Finding a chosen density among crystals that contain nickel

Goal: among 12 crystals that contain nickel, find one with a density of 9.268 g/cm³ (tolerance 0.100 g/cm³). Each candidate is calculated separately in GPAW at the r2SCAN level.

Candidates with their known mean atomic mass:

```
candidate              mean atomic mass (u)
Ni2SiGe (Pmc2_1)                      54.53
NiSe (NiAs type)                      68.83
LiNi2Sn (Heusler)                     60.76
Ni4CuAuSn2 (Amm2)                     91.59
Ni2PdPtGe4 (Pm)                       88.68
Al3Ni (Pmmm)                          34.91
Ni3Cu3Sn2 (R3m)                       75.52
VNi2 (Immm)                           56.11
Co2Ni2SiGe (P-6m2)                    55.99
NiPtSi (half-Heusler)                 93.95
CoNiPt2Si4 (Pm)                       77.52
NbNi3 (Pmmn)                          67.25
```

Among crystals that contain nickel, a higher mean atomic mass mostly goes with a higher density, according to earlier results. The choice follows this.

Beginning with Ni2PdPtGe4 gives 9.896 g/cm³. Since the value is too high, a crystal with a lower mean atomic mass is chosen next. This is CoNiPt2Si4, with 77.52 u, and it gives 9.575 g/cm³. Drawing a straight line through the two latest points gives a mean atomic mass of roughly 66.85 u. NbNi3, with 67.25 u, is nearest and yields 9.264 g/cm³. Close enough to 9.268 g/cm³, so this crystal is the answer. Stopped after three runs.